The biaxial strain in the (110) plane at which the minimum direct gap of SiC (zinc blende) reaches 5.431 eV, within 0.050 eV, was determined by calculations with HSE06@PBE in GPAW. Before these calculations, the structures were relaxed with PBEsol. No runs can be made at settings other than 0, +1.5, +3 and +4.5 %.

At 0 %, the first run gave 5.772 eV. Since the first run already used an extreme setting and its value came out too high, the search could only continue in one direction. The next run was made at +3 %, which gave 5.272 eV.

By a linear estimate through the last two runs, about +2.0 % would be needed. At +1.5 %, the nearest setting available, 5.530 eV was obtained. Neither +1.5 % nor +3 % gives a result within the tolerance, although the target of 5.431 eV lies between their results and no available setting lies between them. The closest value, 5.530 eV, was obtained with +1.5 %. The target would be reached at about +2.1 % on a straight line between the two.